**A search among crystals of space group C2 for a chosen formation energy**

Which of 11 crystals of space group C2 has a formation energy of −0.81 eV/atom, within 0.10 eV/atom? To find out, I calculated the formation energy of the candidates one at a time with PBEsol in the unnamed plane-wave code.

The following table gives the mean nearest-neighbour distance of the candidates, taken from earlier calculations.

```json
[
  {"candidate": "Ge3SnO8", "mean nearest-neighbour distance (Å)": 1.77},
  {"candidate": "YTiTa2O8", "mean nearest-neighbour distance (Å)": 1.96},
  {"candidate": "Al3InAs2P2", "mean nearest-neighbour distance (Å)": 2.41},
  {"candidate": "CsCuH2O2", "mean nearest-neighbour distance (Å)": 1.43},
  {"candidate": "Zn5Se2S3", "mean nearest-neighbour distance (Å)": 2.34},
  {"candidate": "Te11Se", "mean nearest-neighbour distance (Å)": 2.84},
  {"candidate": "ScInSi2O7", "mean nearest-neighbour distance (Å)": 1.72},
  {"candidate": "AlGaP2O8", "mean nearest-neighbour distance (Å)": 1.58},
  {"candidate": "Y2ScCu2AgO6", "mean nearest-neighbour distance (Å)": 1.95},
  {"candidate": "Cd2Ge2As3P", "mean nearest-neighbour distance (Å)": 2.43},
  {"candidate": "AlGa2In3As6", "mean nearest-neighbour distance (Å)": 2.51}
]
```

Among crystals of space group C2, a larger mean nearest-neighbour distance has mostly gone together with a higher formation energy in earlier results, and this guided the search. The first candidate was YTiTa2O8, for which the formation energy came out as −3.05 eV/atom. That is too low, so I took a crystal with a larger mean nearest-neighbour distance next: Te11Se, with a mean nearest-neighbour distance of 2.84 Å. It gave 0.00 eV/atom. From a linear estimate through the last two results, a mean nearest-neighbour distance of about 2.61 Å would be needed. The nearest candidate left was AlGa2In3As6, at 2.51 Å, giving −0.26 eV/atom. This value is too high. A smaller mean nearest-neighbour distance was called for, so I chose Zn5Se2S3, at 2.34 Å, which gave −0.76 eV/atom. The search can stop here, as this crystal matches the target value, −0.81 eV/atom.